One at a time, 11 crystals of space group P-4m2 are calculated with TPSS in VASP until one gives a formation energy of -2.300 eV/atom within 0.100 eV/atom. From earlier calculations, the mean nearest-neighbour distance of every candidate is already known and is given in the following table.

| candidate | mean nearest-neighbour distance (Å) |
|---|---|
| AlInSbP | 2.562 |
| SiGeSn2 | 2.643 |
| In2SbAs | 2.735 |
| GaAlN2 | 1.915 |
| SiSn2Pb | 2.734 |
| HfSnN2F2 | 2.133 |
| ZrGeO4 | 1.969 |
| ZrHfO4 | 2.081 |
| ZrTiO4 | 2.004 |
| AlInSbAs | 2.624 |
| Si3Sn | 2.447 |

The choice of candidates relies on a trend from earlier results for crystals of space group P-4m2: a larger mean nearest-neighbour distance mostly goes with a higher formation energy.

First in line is HfSnN2F2, with a formation energy of -1.628 eV/atom.

A smaller mean nearest-neighbour distance is needed, and ZrGeO4 (1.969 Å) is calculated next, returning -2.352 eV/atom.

Matching the target of -2.300 eV/atom, this crystal is the one sought, found after two runs.